Choosing share of Si replaced by Bi to set the lattice parameter a of Si4GeSn3 (P2)

At which share of Si replaced by Bi does the lattice parameter a of Si4GeSn3 (P2) reach 6.17 Å, within 0.02 Å? I answer this with PET-OMAD-S calculations in UPET 0.3.1. Runs are available at 0, 6.25, 12.5 and 25 % and at no other settings.

I start at 12.5 % and obtain 5.98 Å. Too low so far. I probe 0 % to see which way the value moves, and obtain 5.85 Å. The linear estimate from the last two runs is about 30.8 %. I run the closest setting, 25 %, and get 6.16 Å. This meets the target within the tolerance, which ends the search after three runs.